Target: a formation energy of -0.1546 eV/atom within 0.0200 eV/atom. Candidates: 13 crystals that contain cobalt. Calculations: PW91, VASP, one at a time. Already available for all candidates is the mean atomic mass:

| candidate | structure | mean atomic mass (u) |
|---|---|---|
| CoRh | CsCl type | 80.9 |
| CoRh | P-3m1 | 80.9 |
| Zr3Co2WSi3 | Amm2 | 73.3 |
| Co3Pd | P4/mmm | 70.8 |
| LaCo2Si | R-3m | 71.2 |
| Al6CoNi2 | I4/mmm | 37.6 |
| CoPd | R-3m | 82.7 |
| CoRh | R-3m | 80.9 |
| CoPt | CsCl type | 127.0 |
| CoCu5Sn6 | R-3 | 90.7 |
| TiCo | CsCl type | 53.4 |
| AlCo2Mo | P4/mmm | 60.2 |
| CoNi2Sn6 | I4/mmm | 98.7 |

Among crystals that contain cobalt, a higher mean atomic mass has mostly gone with a higher formation energy in earlier results. The choice of candidate follows this trend.

Starting with TiCo, the formation energy comes out as -0.4107 eV/atom.

Below the target, so the choice moves to a higher mean atomic mass. Zr3Co2WSi3 (73.3 u) gives -0.7317 eV/atom.

With Zr3Co2WSi3, the result moved away from the target. The rule of thumb fails here, so mean atomic mass is not the only factor. The search continues. Since the last result is too low, the next candidate has a higher mean atomic mass: CoPt, at 127.0 u, giving 0.0957 eV/atom.

Above the target, so the choice moves to a lower mean atomic mass. CoNi2Sn6 (98.7 u) gives -0.1529 eV/atom.

CoNi2Sn6 meets the target with -0.1529 eV/atom, after four runs.